Locating a crystal with a set minimum direct gap among crystals of three elements

The minimum direct gap of 10 crystals of three elements is calculated one candidate at a time, with PBE in Quantum ESPRESSO, until one reaches 3.6 eV within 0.1 eV. Geometries come from a prior relaxation with PBEsol. Known mean atomic mass of the candidates:

| candidate | mean atomic mass (u) |
|---|---|
| SnSiO4 (P2_1) | 35.1 |
| YGaN2 (R-3m) | 46.7 |
| YIn4N5 (R-3m) | 61.8 |
| CdPdP4 (Pc) | 57.1 |
| AlB2N3 (I-4m2) | 15.1 |
| Y3TaO7 (Cmcm) | 50.9 |
| CuRhO2 (R-3m) | 49.6 |
| Pb4SeS3 (Pm) | 125.5 |
| LiTaO3 (P4/mbm) | 47.2 |
| Al5In2P7 (R3m) | 41.5 |

Among crystals of three elements, those with a higher mean atomic mass have mostly had a smaller minimum direct gap in earlier results, and the search uses this. Starting with Pb4SeS3 gives a minimum direct gap of 0.3 eV. The value lies below the target, so CuRhO2 is chosen for its lower mean atomic mass, 49.6 u. It yields 1.1 eV. The result lies below the target, so AlB2N3 is tried next, as its mean atomic mass is lower (15.1 u). It gives 3.6 eV. This meets the target within the tolerance, so the search ends here with this crystal.